Selecting among crystals of space group C2 by minimum direct gap

The search covers 14 crystals of space group C2, looking for a minimum direct gap of 0.735 eV with a tolerance of 0.080 eV. Each candidate is calculated separately with PBEsol in VASP.

Values of the formation energy, known from earlier calculations, are given for each candidate in the table below.

```
candidate	formation energy (eV/atom)
Pb2P2S7	-0.373
SiGeS2O2	-1.345
Zn2Al3InSe8	-0.732
Ge3SnO8	-1.618
SiSnS4	-0.406
Ge3Sn3N8	0.041
ScIn3Bi2N6	0.030
Zn6TeSe3S2	-0.653
Na3LiAl4O8	-2.655
AlBN2	-1.178
WSiGe2O8	-1.880
Cu2B2Te3S	0.044
LiV2BiO7	-2.187
YSc2B3N6	-1.103
```

Within crystals of space group C2, those with a higher formation energy have mostly shown a smaller minimum direct gap in earlier results, and the selection follows this rule.

First, YSc2B3N6 is calculated, giving a minimum direct gap of 2.280 eV. The value is too high, which points to a higher formation energy. The next candidate, Cu2B2Te3S at 0.044 eV/atom, gives 0.755 eV. This is the crystal sought, and the search ends.